Among 10 crystals of three elements, the one with a refractive index of 2.974 is to be found, to within 0.030. The candidates are calculated one at a time in the unnamed plane-wave code with r2SCAN+D3(BJ)-ATM.

For each candidate, the minimum direct gap has been calculated before. The values are as follows.

| candidate | structure | minimum direct gap (eV) |
|---|---|---|
| MoTeSe | R3m | 1.37 |
| CdH2O2 | P-3m1 | 2.67 |
| GaAlP2 | P3m1 | 2.09 |
| TiZnO3 | R-3 | 3.51 |
| AlGaSe5 | I-4 | 2.09 |
| Au2IBr | I4_1md | 2.45 |
| GaAl3As4 | Amm2 | 1.61 |
| YAuO2 | R-3m | 3.00 |
| CuScO2 | P6_3/mmc | 2.57 |
| CsTaO3 | cubic perovskite | 2.27 |

Earlier results for crystals of three elements show that those with a larger minimum direct gap mostly have a lower refractive index. This is used to guide the choice of the next candidate. A value of 2.880 is obtained for GaAlP2, the first candidate. The value is too low. The next candidate is therefore GaAl3As4, whose minimum direct gap of 1.61 eV is smaller, and 2.984 is found for it. Since the result is close enough to the target, 2.974, this crystal is taken as the answer.